The aim is to find the biaxial strain in the (0001) plane at which the band gap of AlSb (wurtzite) reaches 1.38 eV, within 0.03 eV. This is determined by calculations with G0W0@PBE in ABINIT 10.8.3. The geometries used here had been relaxed with PBEsol. Calculations are available only at the following settings: 0, +0.8, +1.6 and +2.4 %.

The first run, at 0 %, gives 1.52 eV. The first run used the extreme setting at one end of the available range, and its value was already too high. Only settings on one side of it could therefore bring the value down, and the next run used +1.6 %, which gave 1.21 eV. A linear estimate based on the last two runs points to about +0.72 %, and the nearest available setting, +0.8 %, yields 1.39 eV. This lies within the tolerance of the target value, and the search ends here.